The target is a density of states near the Fermi level of 0.42 states/eV per atom for In2CoAu (Cmmm), with a tolerance of 0.02 states/eV per atom. The setting varied is share of Co replaced by Cu, and each point is calculated with PBE in VASP. Calculations are available only at 0, 33.3, 66.7 and 100 %.

Starting from 100 % gives 0.38 states/eV per atom. At the end of the range, the first run fell short of the target. That leaves the settings on one side only. With 33.3 %, the result is 0.50 states/eV per atom. By a linear estimate, the target lies at about 78 %. The next run uses 66.7 %, the nearest available, and gives 0.43 states/eV per atom. That matches the target of 0.42 states/eV per atom within the tolerance, and the search stops here.